At which biaxial strain in the (001) plane does the band gap of Cs2AlGaS4 (C2) reach 5.025 eV, within 0.007 eV? This section answers the question with G0W0@PBEsol calculations in VASP 6.6.1. Structural relaxation preceded these calculations and was performed with r2SCAN. Calculations are available only at -2.4, -1.2, 0, +1.2 and +2.4 %.

The initial run is made at +2.4 % and gives 4.889 eV. A value that is too low at the extreme setting of the range leaves only one direction open. The search continued with +1.2 % and obtained 4.929 eV. A straight line through the last two runs reaches the target at about −1.7 %. The nearest available setting is −1.2 %, which gives 4.995 eV. From a linear estimate through the last two points, the target lies at about −2.3 %. The next run therefore uses −2.4 % and gives 5.023 eV. This lies within the tolerance, and the search ends after four runs.